## Which of the films that contain cadmium has the ionisation energy we need

Among 10 films that contain cadmium, the aim was to find one whose ionisation energy is 5.6 eV, give or take 0.1 eV. Each candidate was calculated in turn with PBE, using Quantum ESPRESSO 7.5. The crystal structures themselves come from an earlier relaxation with PBEsol.

The candidates' band gaps, from calculations done earlier, are set out in this table:

```
candidate          crystal structure                     film  band gap (eV)
CdO(110)                 zinc blende                    3.6 Å          0.982
CdHgTeS(11-20)                   R3m                    8.7 Å          0.936
ZnCd2Te2Se(11-20)               P3m1                    8.8 Å          1.446
Cd2BiAs(010)                       –   8 Å, Bi at the surface          0.288
Cd5Te2S3(110)                      –  10 Å, Te at the surface          0.928
MgZnCd2S4(11-20)                P3m1                   10.0 Å          2.147
MgCdSe2(11-20)                  R-3m                    7.9 Å          0.596
CdS(110)                           –   10 Å, S at the surface          1.597
HgCdTe2(11-20)                   R3m                    9.2 Å          0.968
Cd2TeSe(11-20)                  P3m1                    8.9 Å          1.559
```

Among films that contain cadmium, a larger band gap usually goes with a higher ionisation energy, at least in earlier results. That steered which candidates I picked.

I started with ZnCd2Te2Se(11-20), which came out at 5.3 eV.

The value falls short, which calls for a larger band gap. CdS(110), with 1.597 eV, gave 5.9 eV.

Drawing a straight line through the two latest results gives about 1.521 eV for the band gap. Cd2TeSe(11-20), at 1.559 eV, is the nearest of the remaining crystals, and its result was 5.5 eV.

This crystal fits the target, so no further candidates needed checking.